**Target Debye temperature search in crystals that contain arsenic**

Using GPAW 26.7.0 with LDA, candidates from 14 crystals that contain arsenic are calculated one by one until one has a Debye temperature of 304.31 K within 10.00 K.

The mean nearest-neighbour distance of each candidate is known from earlier calculations, as listed below.

| candidate | structure | mean nearest-neighbour distance (Å) |
|---|---|---|
| MgNiAs | half-Heusler | 2.45 |
| TiCoAs | half-Heusler | 2.38 |
| AlInAs2 | R3m | 2.48 |
| BAs | zinc blende | 2.05 |
| Si3As4 | P-43m | 2.39 |
| Al4SbAs2P | P-42m | 2.43 |
| GaInAs2 | P3m1 | 2.48 |
| Ga3InAs4 | P-43m | 2.47 |
| In3As2P | C2 | 2.56 |
| Sc4Sb3As | Pm-3m | 2.83 |
| GaTlAsP | R3m | 2.43 |
| Ca3AsCl3 | Pm-3m | 2.80 |
| OsAs2 | Pnnm | 2.42 |
| In4SbAs3 | P-43m | 2.64 |

Earlier results for crystals that contain arsenic show that those with a larger mean nearest-neighbour distance mostly have a lower Debye temperature. This guides the choice.

With OsAs2 as the starting point, the result is 442.78 K. That is too high, so a crystal with a larger mean nearest-neighbour distance is next: In4SbAs3, whose mean nearest-neighbour distance is 2.64 Å. It gives 228.40 K. Drawing a straight line through the last two points suggests a mean nearest-neighbour distance of roughly 2.56 Å, so In3As2P (2.56 Å) is next. It gives 260.20 K. From the last two results, a straight line points to a mean nearest-neighbour distance near 2.45 Å. Running MgNiAs, at 2.45 Å, gives 382.99 K. Above target, so the search moves to a larger mean nearest-neighbour distance: GaInAs2 at 2.48 Å gives 277.41 K. Since the result falls short of the target, Ga3InAs4 follows, with a smaller mean nearest-neighbour distance of 2.47 Å, and yields 306.69 K. This crystal is the one sought, matching 304.31 K. The search ends after six runs.